# Dependence of the band gap of Ga2AsP (Cm) on biaxial strain in the (010) plane

For Ga2AsP (Cm), the aim is a band gap of 1.482 eV within 0.040 eV, reached by varying the biaxial strain in the (010) plane. The runs use r2SCAN in the unnamed code. Calculations are available only at the settings 0, +1, +2 and +3 %.

At +3 %, the initial run gives 0.963 eV. The value from the first run, made at the end of the available range, is too low. The search accordingly moves to the settings that remain on one side, beginning with +1 %, which gives 1.397 eV. The direction was correct but the change too small. A run further on, at 0 %, yields 1.603 eV. The search ends without a setting that satisfies the tolerance. The results for 0 % and +1 %, adjacent among the available settings, bracket the target of 1.482 eV without falling within the tolerance of it. The closest result is 1.397 eV, obtained with +1 %. A straight line between the two results meets the target near +0.6 %.